For MgHgTe10 (C2/m) we ask which pressure gives a density of 7.1 g/cm³ within 0.1 g/cm³. The answer comes from a series of PBEsol calculations carried out in GPAW 26.7.0. Only 0, 1, 2 and 4 GPa can be chosen as settings for a run.

The starting run at 0 GPa comes out at 6.6 g/cm³. So far the result is too low. We know that pressure raises the density, and this tells us which side to move to. The next setting is 1 GPa, and it gives 6.8 g/cm³. Fitting a straight line through the last two results gives about 2.5 GPa. The next run is at 2 GPa, as close as we can get, and it gives 7.0 g/cm³. With this, we are within the tolerance of the target, and no further runs are needed.